# On the choice of strain along [0001] under uniaxial stress that gives Ti2GeC (P6_3/mmc) a desired volume per atom

We ask what strain along [0001] under uniaxial stress brings the volume per atom of Ti2GeC (P6_3/mmc) to 13.14 Å³, allowing a deviation of 0.01 Å³. The answer is sought through calculations with PBEsol in GPAW 26.7.0. It should be kept in mind that the available settings are restricted to 0, +1, +2 and +3 %, and no calculation can be performed between or beyond them.

The search opens with a run at 0 %, which gives 13.02 Å³.

It is known that stretching a crystal usually gives it more volume. With the current value too low, this fixes the side on which the search must continue, and the run with +1 % returned 13.08 Å³.

A straight line through the last two runs reaches the target at about +2.0 %. The nearest available setting is +2 %, which gives 13.14 Å³.

With this value inside the tolerance, the search comes to an end.

All of these calculations are gathered in the table that follows, in the order in which they were performed.

| strain (%) | volume per atom (Å³) |
|---|---|
| 0 | 13.02 |
| 1 | 13.08 |
| 2 | 13.14 |